Determination of the strain along [001] under uniaxial stress at which Si3Ge (Cm) attains a target volume per atom

For Si3Ge (Cm), the strain along [001] under uniaxial stress giving a volume per atom of 22.601 Å³, with a tolerance of 0.030 Å³, was searched for. The calculations were carried out at the PBE level using GPAW. For this search, computations are limited to the settings -2, -1, 0, +1 and +2 %.

The first run, at 0 %, gave 22.901 Å³. A value that is too high has been obtained up to this point. Since stretching a crystal usually gives it more volume, the setting -2 % is selected next, and the result is 22.609 Å³. This lies within the tolerance, and the search is ended.